Tuning the lattice parameter a of MgGeN2 (P3m1) by adjusting the share of Ge replaced by Si

Calculations with PBEsol, run in VASP, are used to find the share of Ge replaced by Si that brings the lattice parameter a of MgGeN2 (P3m1) to 3.1288 Å, allowing 0.0060 Å either way. Any answer has to come from a short list, since runs are available at 0, 33.3, 66.7 and 100 % and nowhere in between.

We begin at 100 %, which yields 3.0857 Å. The search began at an extreme setting, and the result came out too low. That leaves settings on one side only. Trying 66.7 % next gives 3.1264 Å. The result is within the tolerance, so the search finishes after two runs.